### Reaching a wanted uniaxial stress in Ba2AgSbO6 (I4/m): a scan of the strain along [001] under uniaxial stress

At which strain along [001] under uniaxial stress does the uniaxial stress of Ba2AgSbO6 (I4/m) come to 0.93 GPa, within 0.20 GPa? This is answered with calculations using PBEsol in the unnamed plane-wave code. The choice is limited to -2.4, -1.2, +1.2 and +2.4 %, because runs were possible only at these settings.

We start at -2.4 %, which gives -1.83 GPa. Up to this point the value was too low. It is known that more stretching needs more tensile stress, so the search moved to +1.2 % and obtained 0.89 GPa. This is within the tolerance, so the search ended after two runs.